Using PET-MAD-S 1.6 in UPET, we vary the strain along [010] under uniaxial stress for AlGaIn3As5 (Cm) until its uniaxial stress comes to -0.776 GPa, within 0.080 GPa. The set of possible settings is limited to -1, -0.5, +0.5 and +1 %.

Starting at +1 %, we get 0.800 GPa. The current result is too high. We know that more stretching needs more tensile stress, so we move to +0.5 %, and the value there is 0.403 GPa.

From the last two runs, a linear estimate places the target at about -0.98 %. At -1 %, the nearest available setting, we obtain -0.816 GPa. The result lies within the tolerance, and the search is done after three runs.